Task: find the pressure at which the lattice parameter c of YScO3 (R-3c) reaches 13.2347 Å, within 0.0100 Å. Calculations with PBEsol in Quantum ESPRESSO answer this. Runs are possible only at 0, 1.5, 3, 4.5 and 6 GPa.

A first calculation at 0 GPa returns 13.4855 Å. Current value: too high. It is known that pressure usually shortens the lattice parameters. Accordingly, 3 GPa comes next and gives 13.3548 Å. By a linear estimate, the target lies near 5.8 GPa. The next run uses the nearest setting, 6 GPa, and returns 13.2341 Å. Close enough to 13.2347 Å. The search stops after three runs.